Matching a target surface energy within films with (110) faces that contain oxygen

Which of 9 films with (110) faces that contain oxygen reaches a surface energy of 1.982 J/m², within 0.060 J/m²? PET-OMAD-S calculations in UPET 0.3.1 test one candidate at a time. The table lists the mean nearest-neighbour distance of each candidate, as known from earlier calculations.

| candidate | crystal structure | film | mean nearest-neighbour distance (Å) |
|---|---|---|---|
| AlGaO3(110) | C2/m | 11.6 Å | 1.78 |
| Li2VO2F(110) | C2/m | 7.9 Å | 1.91 |
| SiO2(110) | I-42d | 8.9 Å | 1.59 |
| Li2SiO3(110) | Cmc2_1 | 13.7 Å | 1.70 |
| ZnCdO2(110) | P4/mmm | 9.0 Å | 2.16 |
| ZnBeO2(110) | I-42d | 6.1 Å | 1.66 |
| Si2N2O(110) | Cmc2_1 | 9.4 Å | 1.66 |
| YVO4(110) | I4_1/amd | 7.5 Å | 1.80 |
| CsLiCrO4(110) | F-43m | 11.6 Å | 1.85 |

Earlier results for films with (110) faces that contain oxygen show that a larger mean nearest-neighbour distance mostly goes with a lower surface energy, which guides the choice.

First candidate: ZnBeO2(110), with a surface energy of 1.251 J/m². The result is too low. Next comes SiO2(110), whose mean nearest-neighbour distance is smaller (1.59 Å). It gives 1.995 J/m². This is the crystal that was wanted, and the search ends.